This entry tracks a search over strain along [110] under uniaxial stress for Ba2ZrSnO6 (P4/mmm). The target is a volume per atom of 14.334 Å³ within 0.020 Å³, and each run uses rigid-ion Morse in LAMMPS 22 Jul 2025. Of all possible settings, only -2, -1, 0, +1 and +2 % can be used in a run.

At 0 %, the first calculation returns 14.410 Å³. Result too high at this point. It is known that stretching a crystal usually gives it more volume. Following that, -1 % was tried and gave 14.332 Å³. That is within tolerance, so the search stops here. For the record, interpolating between the runs puts exactly 14.334 Å³ near -0.97 %.